Target: a density of 5.178 g/cm³ for Ti2V2Si3Ge (Pmm2), within 0.005 g/cm³. The setting varied is strain along [001] under uniaxial stress, and each run is carried out with PBE in CP2K. Runs are possible at -3, -1.5, 0, +1.5 and +3 % and at no other setting.

We start at 0 %, which gives 5.140 g/cm³.

At this point the result is too low. It is known that stretching a crystal usually lowers its density, so the search moves to -3 %, obtaining 5.176 g/cm³. That is within the tolerance of the target value, and no further runs are needed.